Screening crystals of space group P4/mmm by density

The aim is to find, among 13 crystals of space group P4/mmm, one whose density comes to 4.97 g/cm³, within 0.20 g/cm³. I ran PBEsol in SIESTA 5.4.2 for one candidate at a time.

The mean atomic mass of each candidate was already known. I list it below.

| candidate | mean atomic mass (u) |
|---|---|
| AgMo3 | 98.93 |
| Ti2SnPbS6 | 61.40 |
| Sc2AlInN4 | 35.97 |
| Nb2SiN | 56.98 |
| Sr2ScVO6 | 36.71 |
| CaRuSO2 | 41.04 |
| Hf3TiO8 | 59.28 |
| Mg2SeS | 39.91 |
| MgNbPt2 | 126.84 |
| Sr2ZrPbO6 | 56.97 |
| KZn4As3 | 65.67 |
| CaHf2PbO6 | 70.03 |
| Sr2HfNbO6 | 54.26 |

I chose candidates using a trend from earlier results for crystals of space group P4/mmm. Within this group, a higher mean atomic mass is mostly accompanied by a higher density.

I started with AgMo3, whose density came out as 10.38 g/cm³. The result was above the target, so the next run was Sr2HfNbO6, with its lower mean atomic mass of 54.26 u. It gave 6.72 g/cm³. To bring the value down, I turned to a crystal with a lower mean atomic mass. That was Sr2ScVO6, at 36.71 u, which gave 5.00 g/cm³. With this result within the tolerance, the search is over after three runs, and this is the crystal I was after.